# Finding the biaxial strain in the (110) plane at which MgZnGa4O8 (F-43m) reaches a target strain normal to the plane

The question here is the biaxial strain in the (110) plane at which the strain normal to the plane of MgZnGa4O8 (F-43m) comes to 1.028 %, within 0.200 %. It is answered by calculations with PBE in VASP. Calculations can be done at -2.4, -1.2, +1.2 and +2.4 % and at no other setting.

The first value, obtained at -2.4 %, is 1.905 %. It is known that a crystal that is stretched in a plane usually gets thinner across it. With the current value too high, the search continues at +1.2 %, which yields -0.832 %. A straight line through the two latest results crosses the target near -1.2 %. The closest available setting is -1.2 %, and it yields 0.913 %. This agrees with 1.028 % to within the tolerance, and the search is complete.